Which biaxial strain in the (0001) plane brings the in-plane stress of AlN (wurtzite) to -2.388 GPa, within 0.500 GPa? The answer is sought with PBE+D4 in VASP. Calculations are available only at the following settings: -1, -0.5, +0.5 and +1 %.

The first run, at -1 %, gives -4.831 GPa.

So far the result is too low. It is known that more stretching needs more tensile stress. The search therefore continues with +0.5 % and obtains 2.276 GPa.

The linear estimate from the last two runs is about -0.48 %. We take -0.5 %, the nearest setting available, and obtain -2.368 GPa.

With this value inside the tolerance, no further runs are needed.